Finding the pressure at which Ge (P6_3/mmc) reaches a target mean nearest-neighbour distance

We look for the pressure at which Ge (P6_3/mmc) has a mean nearest-neighbour distance of 2.4332 Å. A difference of 0.0020 Å is allowed. The runs use PBEsol in VASP 6.6.1. The choice is limited to 0, 1.5, 3 and 4.5 GPa. A run at a setting in between is not possible.

The first run, at 0 GPa, gives 2.4519 Å. The last run gives a value that is too high. The next setting follows from the fact that pressure usually brings the atoms closer together. It is 3 GPa, and it gives 2.4182 Å. A linear estimate puts the target at about 1.7 GPa. We choose the nearest setting, 1.5 GPa. The run gives 2.4341 Å. The value matches 2.4332 Å within the tolerance, and no further run is needed.